This protocol describes a search for the biaxial strain in the (11-20) plane at which the volume per atom of Zn2Cd3Se5 (R3m) equals 25.89 Å³ within 0.03 Å³. All runs use Stillinger-Weber in LAMMPS. Keep in mind that calculations are possible at 0, +0.5, +1 and +1.5 % and at no other settings.

We start at 0 % and obtain 25.56 Å³. Known from physics: stretching a crystal usually gives it more volume. With the current value too low, the search moves to +0.5 % and obtains 25.72 Å³.

From a linear estimate through the two most recent runs, the target should lie at about +1.03 %. The next run is at +1 %, the nearest available setting, and gives 25.90 Å³. That is close enough to the target, and no further run is needed.

All of the runs discussed so far are gathered below, in the order in which they were made.

```
strain (%)	volume per atom (Å³)
0	25.56
0.5	25.72
1	25.90
```